# The strain along [001] under uniaxial stress at which SiGe3 (Pmn2_1) reaches a target mean nearest-neighbour distance

For SiGe3 (Pmn2_1), we search for the strain along [001] under uniaxial stress that gives a mean nearest-neighbour distance of 2.408 Å within 0.001 Å. The calculations use PBEsol in VASP. The available settings are -0.75, 0, +0.75 and +1.5 %, and no others.

Our first run uses 0 % and returns 2.397 Å. The value so far is too low. Since stretching a crystal usually moves its atoms apart, the next run moves to +1.5 %, which gives 2.407 Å. The result meets the target within the tolerance, and the search stops after two runs.